For CdCu2SiSe2S2 (Fmm2), the aim is a lattice parameter c of 10.5904 Å, within 0.0040 Å, and the pressure needed for it is sought through calculations with mBEEF in VASP. Runs could be performed at 0, 0.5, 1 and 2 GPa and at no other settings.

The search begins at 0 GPa, which gives 10.6299 Å. The value so far was too high. Since pressure usually shortens the lattice parameters, the next run moved to 0.5 GPa, which gave 10.6137 Å. On a straight line through the two latest results, the target falls at about 1.22 GPa, and the run at 1 GPa, the nearest available setting, gives 10.5892 Å. So 1 GPa is the answer, with a value of 10.5892 Å, found after three runs.